## Picking one of the films with (10-10) faces by its surface energy

Which of 11 films with (10-10) faces has a surface energy of 1.89 J/m², within 0.10 J/m²? To find out, I calculated the surface energy for one candidate at a time. I used PBE in Quantum ESPRESSO. For each candidate, the mean nearest-neighbour distance is already known from earlier work. The table shows these values.

| candidate | crystal structure | film | mean nearest-neighbour distance (Å) |
|---|---|---|---|
| Pd6SiGe2(10-10) | P-62m | 11.6 Å | 2.4990 |
| Nb2C(10-10) | CdI2 type | 21.7 Å | 2.1778 |
| Sc2InN3(10-10) | P-3m1 | 11.2 Å | 2.1355 |
| Al3GaIn2N6(10-10) | P31m | 4.9 Å | 1.9006 |
| Al2Si(10-10) | CdI2 type | 12.3 Å | 2.6879 |
| La3ScIn2(10-10) | P-3m1 | 9.6 Å | 3.2401 |
| TaW2(10-10) | P-3m1 | 7.9 Å | 2.6150 |
| W2MoN3(10-10) | P-62m | 17.2 Å | 2.1577 |
| CdS(10-10) | wurtzite | 10.9 Å | 2.5086 |
| Au(10-10) | hcp | 5.0 Å | 2.8494 |
| AlN(10-10) | wurtzite | 5.4 Å | 1.8024 |

The choice of candidate follows earlier results. For films with (10-10) faces, the surface energy mostly falls as the mean nearest-neighbour distance rises.

First, Pd6SiGe2(10-10) is calculated. The result is 1.23 J/m².

This result is too low. So the next candidate should have a smaller mean nearest-neighbour distance. I chose W2MoN3(10-10), with a mean nearest-neighbour distance of 2.1577 Å. It gives 1.92 J/m².

The result lies within the tolerance. This crystal is the answer, found after two runs.